Among 10 crystals of space group P-3m1 that contain oxygen I want to find one with a volume per atom of 21.0 Å³, within 0.3 Å³. The volume per atom is computed with CHGNet 0.3.0 in the chgnet package for one candidate after another. What I have to start with is the mean atomic mass of each candidate, listed below.

```
candidate	mean atomic mass (u)
Y2O3	45.2
La2SeO2	77.8
La2O3	65.2
CsK2ScV2O8	34.7
Cs3ScV2O8	48.1
ZnCd5O6	60.3
Sc2O3	27.6
Y2SeO2	57.8
Al2GaInO6	33.5
Sr2MnSnO6	44.5
```

Within crystals of space group P-3m1 that contain oxygen, earlier results point to a trend: the mean atomic mass and the volume per atom mostly increase together. I choose the next candidate with this in mind.

The first candidate is ZnCd5O6. It gives 13.0 Å³. The value falls short, so I look for a higher mean atomic mass and pick La2SeO2, at 77.8 u. Its result is 21.2 Å³. That meets the target 21.0 Å³ within the tolerance, so the search ends with this crystal.